Search over biaxial strain in the (0001) plane for MgZn2O3 (P-3m1). Target volume per atom: 9.870 Å³ ± 0.030 Å³. Method PBE+D3(BJ), program Quantum ESPRESSO 7.5. We can compute at 0, +1.5, +3 and +4.5 %, and at no setting in between.

First run at 0 % gives 9.688 Å³. Current result: too low. Because stretching a crystal usually gives it more volume, +1.5 % is the setting to try next. The run gives 9.879 Å³. This result is close enough to 9.870 Å³, and the search ends.